For HfSi2SnO8 (I-4m2), the biaxial strain in the (001) plane is sought at which the mean nearest-neighbour distance equals 1.694 Å within a tolerance of 0.001 Å. The mean nearest-neighbour distance is calculated with PBEsol using Quantum ESPRESSO. Calculations are available only at -3.6, -2.4, -1.2 and 0 %.

At 0 %, the starting point, the calculation gives 1.710 Å. Because stretching a crystal usually moves its atoms apart, a value that is too high points to −2.4 % as the next setting. This run gives 1.694 Å. The result meets the target of 1.694 Å within the tolerance, so the search stops after two runs.